The question is which biaxial strain in the (100) plane brings the density of LaCeCd3Pb3 (P-4m2) to 9.658 g/cm³, within 0.020 g/cm³. Calculations with PBEsol in GPAW answer it. The set of possible settings is limited to -2.4, -1.2, 0, +1.2 and +2.4 %.

Run one is at -1.2 %. It gives 10.016 g/cm³.
So far the result is too high. Since stretching a crystal usually lowers its density, the next setting is +1.2 %. It gave 9.780 g/cm³.
A straight line through the last two results points to roughly +2.4 %. The next run uses +2.4 %, the nearest setting. It yields 9.672 g/cm³.
The search is done. The setting +2.4 % gives 9.672 g/cm³, which meets the target.